# Screening crystals of space group I-4 by minimum optical phonon frequency

This part of the data set looks for a crystal among 10 crystals of space group I-4 whose minimum optical phonon frequency is 33.6 cm⁻¹, to within 7.0 cm⁻¹. Candidates are calculated one after the other with PBE in the unnamed plane-wave code.

Earlier calculations supply the bulk modulus of the candidates, and the table below gathers these values.

\begin{tabular}{lr}
\hline
candidate & bulk modulus (GPa) \\
\hline
Li2CdSiSe4 & 32.9 \\
ZnHgSiS4 & 38.2 \\
Li2CdSiS4 & 40.0 \\
Si5GeC4 & 167.2 \\
Li2CdSiTe4 & 25.4 \\
AuPS4 & 23.4 \\
GaInHgTe4 & 22.3 \\
Mg2SiSnN4 & 143.6 \\
ZnAl2Se4 & 38.2 \\
BPO4 & 58.5 \\
\hline
\end{tabular}

Since earlier results for crystals of space group I-4 show that those with a higher bulk modulus mostly also have a higher minimum optical phonon frequency, the bulk modulus served as a guide in choosing the next candidate. Calculating BPO4 first yields a minimum optical phonon frequency of 218.0 cm⁻¹. Being above the target, this calls for a lower bulk modulus. The next candidate is therefore GaInHgTe4, whose bulk modulus of 22.3 GPa leads to 38.5 cm⁻¹. This crystal is the one that was looked for, and the search stopped here.